## Cu3TeS3Cl (R3m): setting the mean nearest-neighbour distance with the biaxial strain in the (10-10) plane

We want to find the biaxial strain in the (10-10) plane at which Cu3TeS3Cl (R3m) has a mean nearest-neighbour distance of 2.3257 Å, give or take 0.0010 Å. To find it, we run PBE calculations in VASP 6.6.1. The available settings are limited to -2.4, -1.6, -0.8 and 0 %.

The first run, at -2.4 %, gives 2.3123 Å. Our current value is too low, and stretching a crystal usually moves its atoms apart. The search therefore moves to -1.6 %, which gives 2.3188 Å. Drawing a straight line through the last two results, we expect the target near -0.75 %. We take the closest available setting, -0.8 %, and get 2.3255 Å. The result is close enough to the target, so we are done after three runs.